For PbTiO3 (P4mm), we search for the pressure that gives a band gap of 1.699 eV, within 0.020 eV, using PBE as implemented in Quantum ESPRESSO. We compute this quantity only at 0, 4, 8 and 16 GPa.

At 0 GPa, the calculation yields 1.961 eV. Because the first run sits at an extreme setting and its value exceeds the target, every remaining candidate lies on one side. The next run uses 8 GPa and yields 1.688 eV. The value at 8 GPa, 1.688 eV, satisfies the target, so we stop after two runs.